The search covered 14 scandium vacancies, and the aim was a defect formation energy of 14.837 eV, within 0.500 eV. The defect formation energy was obtained for each candidate in turn with r2SCAN in VASP. Previous calculations supplied the outward shift of the neighbours of all candidates, which are set out in the following table.

| candidate | crystal structure | defect | mean outward shift of neighbours (Å) |
|---|---|---|---|
| Sc3InN4 | Pm-3m | Sc vacancy, cell of 31 atoms | 0.137 |
| Sc2GeTe4 | I-4m2 | Sc vacancy (site 1 of 2), cell of 34 atoms | 0.062 |
| ScNiSb | half-Heusler | Sc vacancy, cell of 23 atoms | 0.018 |
| YScAlInN4 | P2/m | Sc vacancy, cell of 31 atoms | 0.115 |
| Y2ScAlN4 | R3m | Sc vacancy, cell of 31 atoms | 0.122 |
| ScNi2 | cubic Laves | Sc vacancy, cell of 23 atoms | -0.059 |
| Sc2CdO4 | spinel | Sc vacancy, cell of 27 atoms | 0.247 |
| Sc3ZrN4 | Pm-3m | Sc vacancy, cell of 31 atoms | 0.113 |
| YSc2N3 | C2/m | Sc vacancy (site 1 of 2), cell of 23 atoms | 0.146 |
| ScCd3 | P6_3/mmc | Sc vacancy, cell of 23 atoms | -0.069 |
| Sc2AlN3 | Cmcm | Sc vacancy (site 1 of 2), cell of 23 atoms | 0.087 |
| Mg2Sc | P6_3/mmc | Sc vacancy, cell of 23 atoms | -0.017 |
| ScAl3 | Cu3Au type | Sc vacancy, cell of 31 atoms | -0.068 |
| Sc2Si2O7 | C2/m | Sc vacancy, cell of 32 atoms | 0.410 |

Among scandium vacancies, a larger outward shift of the neighbours had mostly gone with a higher defect formation energy in earlier results. The choice of candidates followed this trend.

The first crystal calculated was the Sc vacancy in YSc2N3. Its defect formation energy came out at 10.093 eV. Too low a value led to the Sc vacancy in Sc2CdO4, whose outward shift of the neighbours of 0.247 Å was larger. The calculation gave 14.177 eV. The result fell short of the target, and a candidate with a larger outward shift of the neighbours was chosen, the Sc vacancy in Sc2Si2O7 at 0.410 Å. This gave 15.136 eV. The crystal examined last was accordingly the one being looked for.